My question here is simple: what biaxial strain in the (100) plane brings the volume per atom of Ti4CN3 (Cmmm) to 9.47 Å³, give or take 0.01 Å³? To find out, I ran GFN1-xTB calculations in tblite. Only the following settings could be computed: -1, -0.5, 0, +0.5 and +1 %.

The first calculation, at +0.5 %, comes out at 9.42 Å³. So far the value was too low. It is well established that stretching a crystal usually gives it more volume, so the next setting to try was +1 %, and it gave 9.47 Å³. Since this is within the tolerance, there was no need for another run.